The biaxial strain in the (001) plane at which SrCl2 (fluorite) has a minimum optical phonon frequency of 125.3 cm⁻¹ (tolerance 1.0 cm⁻¹) is determined from a series of PBE+D3(BJ) calculations with ABINIT. Calculations are available only at 0, +1, +2 and +3 %.

Starting at 0 %, the value obtained is 138.9 cm⁻¹. Run 1 was placed at a boundary setting and returned a value above the target. All remaining candidates lie on one side of it. The next run, at +1 %, returned 133.2 cm⁻¹.

The straight line through the previous two results meets the target at roughly +2.4 %, so the next run is at +2 %, the closest setting available. It gives 127.5 cm⁻¹. Right direction, insufficient step. Continuing to +3 % gives 121.7 cm⁻¹. No setting meets the tolerance. The neighbouring settings +2 % and +3 % bracket the target 125.3 cm⁻¹, but neither result is close enough. The closest is +2 %, with 127.5 cm⁻¹. Linear interpolation between the two results reaches the target at about +2.4 %.